# Finding the right biaxial strain in its plane for a chosen mean nearest-neighbour distance in TiSnSeS3 (single layer)

At which biaxial strain in its plane does the mean nearest-neighbour distance of TiSnSeS3 (single layer) reach 2.473 Å, within 0.001 Å? Calculations with LDA in GPAW can answer this. Runs were possible at a fixed set of settings only. These were 0, +1, +2 and +3 %.

The first run is at 0 %. It gives 2.455 Å. The current value is too low. Here the physics helps, since stretching a crystal usually moves its atoms apart. The next setting is therefore +2 %. It gives 2.468 Å. A linear estimate puts the target at roughly +2.8 %. We try +3 %, the nearest setting, and get 2.473 Å. The target is reached, and the search ends after three runs.